# The volume per atom of crystals of space group Cmmm: a screening study

Which of 11 crystals of space group Cmmm has a volume per atom of 8.60 Å³, within 0.20 Å³? We calculate the volume per atom with rigid-ion Morse in LAMMPS, one candidate at a time. For all candidates, the mean atomic mass is known in advance:

```
candidate   mean atomic mass (u)
ZrSiO4                        31
Ti3SnO8                       33
Ba2CaTi3O9                    40
BaSr2Zr3O9                    49
Sr3Zr2TiO9                    42
Ba2CaSn3O9                    54
TiSi3O8                       22
Ba2SrZr3O9                    52
Si3GeO8                       24
ZrGe3O8                       36
ZrSiGe2O8                     33
```

The choice is guided by earlier results for crystals of space group Cmmm, in which a higher mean atomic mass mostly goes with a larger volume per atom.

First, Ba2CaTi3O9 is calculated, with a result of 12.35 Å³. The result is too high. Going to a lower mean atomic mass leads us to Si3GeO8 (mean atomic mass 24 u), with a result of 8.61 Å³. This crystal therefore meets the target of 8.60 Å³, and the search is complete.